## Locating the share of Te replaced by Sb that yields a desired film height for MoTe2 (sheet)

We determine the share of Te replaced by Sb at which MoTe2 (sheet) attains a film height of 3.698 Å to within 0.002 Å, using PET-OMat-S in UPET. Runs can be carried out only at 0, 4.17, 7.14 and 12.5 %, with no intermediate settings.

We start at 12.5 % and obtain 3.717 Å. The opening run at the edge of the range produced a value that is too high. With one side excluded, the search continues at 4.17 %, which yields 3.698 Å. This value falls inside the tolerance, which concludes the search.